## Finding the pressure that gives LaAlCu2O4 (C2/m) a chosen density

For LaAlCu2O4 (C2/m), we look for the pressure at which the density equals 5.650 g/cm³ within 0.020 g/cm³. Each run uses PBEsol in VASP. The calculations cover only the settings 0, 2.5, 5 and 10 GPa.

At 0 GPa, the starting point, the calculation yields 5.422 g/cm³. So far the value is too low. Given that pressure raises the density, the search turns to 5 GPa, where the calculation yields 5.646 g/cm³. At 5 GPa the result, 5.646 g/cm³, matches 5.650 g/cm³ within the tolerance. This ends the search.